To identify the strain along [100] under uniaxial stress giving a uniaxial stress of 0.51 GPa (tolerance 0.09 GPa) for GaCuSe2 (I-42d), we performed r2SCAN calculations in the unnamed plane-wave code at several settings. Runs are available at -1.6, -0.8, +0.8 and +1.6 % and at no other settings.

A calculation at -0.8 % gives a value of -0.44 GPa.

The current value is too low. As more stretching needs more tensile stress, the appropriate next setting is +0.8 %, and this yields 0.45 GPa.

This meets the target within the tolerance, and the search is therefore complete.